Which crystal has an electron affinity of 3.98 eV, within 0.07 eV? There are 14 films with (11-20) faces to choose from. We calculate the electron affinity for one at a time, with PBE in GPAW. Structure relaxation was done earlier, with PBEsol.

The table lists the band gap for each candidate. These values come from earlier calculations.

| candidate | crystal structure | film | band gap (eV) |
|---|---|---|---|
| Al2PN(11-20) | P3m1 | 8.6 Å | 1.123 |
| Cd2AsCl(11-20) | P3m1 | 8.9 Å | 0.737 |
| Al2O3(11-20) | R-3 | 9.6 Å | 3.769 |
| CsRbSnF6(11-20) | P3m1 | 12.4 Å | 5.168 |
| Al2GaP3(11-20) | P3m1 | 7.7 Å | 1.331 |
| Ga2AsP(11-20) | P3m1 | 5.9 Å | 0.910 |
| Ga2SbP(11-20) | P3m1 | 6.1 Å | 0.355 |
| MgZn3O4(11-20) | P3m1 | 4.9 Å | 1.909 |
| ZnHgSeS(11-20) | P3m1 | 8.0 Å | 1.365 |
| Li2BrCl(11-20) | P3m1 | 12.0 Å | 5.320 |
| GaInSbP(11-20) | P3m1 | 6.3 Å | 0.278 |
| Zn2CdHgS4(11-20) | P3m1 | 5.9 Å | 2.075 |
| Al3GaO6(11-20) | R-3 | 9.7 Å | 3.184 |
| In2TeC(11-20) | R3m | 3.9 Å | 1.142 |

Earlier results for films with (11-20) faces show that those with a larger band gap mostly have a smaller electron affinity. We use this to choose the next candidate. The search begins with Al2GaP3(11-20), which gives 4.33 eV. This is too high. So we pick a crystal with a larger band gap: Zn2CdHgS4(11-20), with 2.075 eV. It gives 3.94 eV. This is the crystal sought. We found it after two runs.